## Finding the share of Sn replaced by Hf at which SnO2 (Pbcn) reaches a set density

This search concerns SnO2 (Pbcn): which share of Sn replaced by Hf gives a density of 7.67 g/cm³, within 0.10 g/cm³? Each run is an r2SCAN calculation in the unnamed plane-wave code. Only the settings 0, 25, 50, 75 and 100 % are available, so the search is limited to these values.

The search opens with a run at 75 %, which gives 8.90 g/cm³. That is too high. One run does not show which way to go, so a second run follows at 100 %. It gives 9.51 g/cm³.

The linear estimate from the last two runs puts the target near 25 %. We run at 25 %, the closest setting available, and get 7.66 g/cm³. The value lies within the tolerance of the target, so no further runs are needed.